Strain normal to the plane of CoNi3Si4 (R3) as a function of biaxial strain in the (0001) plane

Task: find the biaxial strain in the (0001) plane at which CoNi3Si4 (R3) has a strain normal to the plane of 2.8 %, give or take 0.3 %. Each run uses PBE in VASP 6.6.1. Calculations can be run at -3, -1.5, +1.5 and +3 %, and at no other setting.

The first run is at +3 %. It gives −2.7 %. So far the value is too low. Since a crystal that is stretched in a plane usually gets thinner across it, the search moves to −1.5 %. The result is 1.5 %. Fit a straight line to the last two points. It meets the target at about −2.9 %. So the next run is at −3 %, the nearest setting, and gives 3.0 %. This meets the target of 2.8 %. We stop here.

For reference, the runs are set out below in the order in which they were done.

```
strain (%),normal strain (%)
3,-2.7
-1.5,1.5
-3,3.0
```